# Tuning the mean nearest-neighbour distance of GeBi2Te4 (single layer) by biaxial strain in its plane

This study addressed the biaxial strain in its plane required for a mean nearest-neighbour distance of 3.035 Å in GeBi2Te4 (single layer), within 0.003 Å. The mean nearest-neighbour distance was calculated with PBE using GPAW 26.7.0. Only the settings 0, +1.5, +3 and +6 % were available for the calculations.

The first run, at +1.5 %, gave 3.052 Å. Because stretching a crystal usually moves its atoms apart and the last result was too high, the search proceeded to 0 %. This run gave 3.037 Å. With this value within the tolerance, the search ended.